The question is which of 11 crystals of three elements has a mean nearest-neighbour distance of 2.839 Å, within 0.030 Å. The mean nearest-neighbour distance is calculated for one candidate at a time, with rev-vdW-DF2 in VASP. The mean atomic mass of all candidates is already available. It is listed below.

| candidate | structure | mean atomic mass (u) |
|---|---|---|
| PbSnS2 | Cm | 98 |
| NbSbI | P-6m2 | 114 |
| InBi3Se6 | R-3m | 122 |
| HfPbO3 | P4mm | 87 |
| VGe2As | R3m | 68 |
| PdAs2S6 | C2/m | 50 |
| Mg3Sn5O8 | P4mm | 50 |
| Hf2Se3S | Pm | 104 |
| ReWTe4 | P-6m2 | 147 |
| NbSnTe4 | C2/m | 120 |
| Si3GeSn2 | P3m1 | 66 |

Earlier results for crystals of three elements help here. In them, mean atomic mass and mean nearest-neighbour distance mostly increase together. The choice of candidate follows from this.

First, VGe2As is calculated. Its mean nearest-neighbour distance is 2.513 Å.

The result is too low. The search moves to a higher mean atomic mass. The next candidate is Hf2Se3S, at 104 u. It yields 2.606 Å.

This result is too low. A crystal with a higher mean atomic mass is tried next. That is InBi3Se6, with a mean atomic mass of 122 u. It gives 2.871 Å.

By a straight line through the last two results, the target lies near a mean atomic mass of 120 u. We take NbSnTe4, whose mean atomic mass of 120 u is closest among those left. It gives 2.839 Å.

The value meets the target of 2.839 Å. The search ends with this crystal.